The task is to find a crystal among 14 films with (010) faces that contain tin whose surface energy is 0.34 J/m². A deviation of 0.01 J/m² is allowed. We calculate one candidate after another with PET-OMat-S in UPET 0.3.1.

The mean nearest-neighbour distance of each candidate was calculated earlier. The next table gives these values.

```
candidate         crystal structure    film  mean nearest-neighbour distance (Å)
Ge2Sn2Te3Se(010)                 Cm   4.3 Å                                2.776
Si3Ge4SnPbC(010)                 Cm   3.9 Å                                2.252
Ga3Sn(010)                       Cm   5.2 Å                                2.601
SnPb4TeSe4(010)                 R3m   8.7 Å                                2.890
TlSn2SbO6(010)                 Amm2   8.6 Å                                2.066
Cu2SnS3(010)                     Cc  17.1 Å                                2.313
Ge4SnTe4S(010)                   Cm   4.2 Å                                2.717
PbSnS2(010)                    Amm2   8.2 Å                                2.650
GeSn(010)                      Fmmm   5.5 Å                                2.695
GeSnTe2(010)                     Cm   8.6 Å                                2.864
Ge2SnTe3(010)                    Cm   8.6 Å                                2.858
InAgSn(010)                      Cm   6.4 Å                                2.995
SiGe3SnPb2C(010)               Amm2   8.3 Å                                2.390
Na6ZnSn2(010)                  C2/m   8.2 Å                                2.950
```

For films with (010) faces that contain tin, earlier results link two properties. A larger mean nearest-neighbour distance mostly comes with a lower surface energy. We pick candidates with this in mind. We start with TlSn2SbO6(010). The result is 0.43 J/m². We are above the target. Next is Si3Ge4SnPbC(010), with a larger mean nearest-neighbour distance of 2.252 Å. Its result is 0.54 J/m². Here the rule of thumb does not hold. The result for Si3Ge4SnPbC(010) went the wrong way. The mean nearest-neighbour distance is not the only thing that counts. We try further candidates. We are above the target. Next is PbSnS2(010), with a larger mean nearest-neighbour distance of 2.650 Å. Its result is 0.22 J/m². A linear estimate from the last two results points to a mean nearest-neighbour distance near 2.501 Å. The closest remaining candidate is Ga3Sn(010) (2.601 Å). The result is 0.34 J/m². This is the crystal we were looking for. The search stops here.